Using r2SCAN in VASP, we look through 14 crystals that contain iridium one by one for a shear modulus of 53.04 GPa, within 6.00 GPa. From previous calculations, the formation energy of each candidate is as follows.

| candidate | structure | formation energy (eV/atom) |
|---|---|---|
| HfTaIr6 | Fm-3m | -0.831 |
| IrRuO4 | I4_1md | -1.094 |
| Co3IrSi4 | R3 | -0.506 |
| IrSi | P2_13 | -0.600 |
| PtIrSi | half-Heusler | -0.739 |
| Ir3Pb2Se2 | R-3m | -0.092 |
| Ga4Co3Ir | Im-3m | -0.246 |
| SrTiGaIr | F-43m | -0.182 |
| TiMnIrGe | F-43m | -0.522 |
| HfMnIrGe | F-43m | -0.426 |
| NbIr3 | Cu3Au type | -0.689 |
| MgTiGaIr | F-43m | -0.657 |
| IrO2 | Pa-3 | -0.860 |
| IrO2 | rutile | -0.940 |

The choice is guided by earlier results for crystals that contain iridium, in which candidates with a higher formation energy mostly have a lower shear modulus.

For TiMnIrGe, the first candidate, the calculated shear modulus is 117.62 GPa.

Since the value is too high, a crystal with a higher formation energy comes next. That is SrTiGaIr, at -0.182 eV/atom, and it yields 8.40 GPa.

The linear estimate from the last two results is a formation energy of about -0.321 eV/atom. The closest remaining candidate is Ga4Co3Ir, at -0.246 eV/atom, which gives 56.77 GPa.

That makes this the crystal we were after, and the search is complete.